Data for MgSe (rock salt): density against strain along [001] under uniaxial stress

For MgSe (rock salt), the strain along [001] under uniaxial stress is to be found at which the density equals 4.349 g/cm³ to within 0.005 g/cm³. The question is answered by calculations with LDA, using the unnamed code. No settings other than 0, +1.2, +2.4 and +3.6 % were considered in the calculations.

First, a run at +3.6 % is performed, giving 4.285 g/cm³.

The next run used +1.2 %, which gave 4.347 g/cm³. This setting was chosen on the side indicated by physics, since stretching a crystal usually lowers its density and the preceding value was too low.

The target 4.349 g/cm³ is thereby reached within the tolerance, and no further runs were made.